Which of 11 crystals that contain indium has a formation energy of -1.28 eV/atom, within 0.08 eV/atom? Candidates are calculated one at a time, using SevenNet-0+D3(BJ) in SevenNet. The table lists the mean nearest-neighbour distance for each candidate. The values come from earlier calculations.

```
candidate             mean nearest-neighbour distance (Å)
In2Ge2O7 (Fd-3m)                                    1.964
In4SiSnO10 (Amm2)                                   1.982
Sc4InN5 (Immm)                                      2.229
AlInO3 (R32)                                        1.979
In2SbAs (Pmm2)                                      2.717
YSc3Al4In4N12 (P3m1)                                2.172
In2SeS (R3m)                                        2.595
NbInO4 (Imm2)                                       1.945
Al2GaInSe6 (R3)                                     2.535
InSb3Te5Se (Pm)                                     2.962
ScGa2InO6 (R3)                                      1.987
```

Among crystals that contain indium, a larger mean nearest-neighbour distance mostly goes with a higher formation energy. Earlier results show this. The choice of candidate follows it. The opening candidate, AlInO3, yields -2.29 eV/atom. The value lies below the target. A candidate with a larger mean nearest-neighbour distance is needed. Al2GaInSe6, at 2.535 Å, gives -0.60 eV/atom. By a linear estimate, the target lies near a mean nearest-neighbour distance of 2.311 Å. The next candidate is Sc4InN5 (2.229 Å), the closest left. It gives -1.68 eV/atom. The search ends without a match. Based on the results so far and the rule that guided the search, the wanted crystal should have a mean nearest-neighbour distance between 2.229 Å and 2.535 Å. No untried candidate falls in that range. The closest result was that of Sc4InN5, at -1.68 eV/atom.